**Basal-plane Drude plasma energy of TiCu (P4/nmm) as a function of biaxial strain in the (001) plane**

Using PBEsol in VASP 6.6.1, runs at several settings of the biaxial strain in the (001) plane are made until the basal-plane Drude plasma energy of TiCu (P4/nmm) lies within 0.010 eV of 4.545 eV. The available settings are limited to 0, +1, +2 and +3 %.

The first run, at 0 %, gives 4.643 eV.

Settings on only one side remain after the first run, at an extreme setting, returned a value that is too high. Running +2 % next gives 4.441 eV.

From a linear estimate through the last two points, the target lies at about +1.0 %. The run at the nearest available setting, +1 %, gives 4.551 eV.

The target value 4.545 eV is reached within the tolerance, which ends the search.

The table below lists all runs described above, in the order in which they were performed.

\begin{tabular}{lr}
\hline
strain (\%) & basal-plane Drude plasma energy (eV) \\
\hline
0 & 4.643 \\
2 & 4.441 \\
1 & 4.551 \\
\hline
\end{tabular}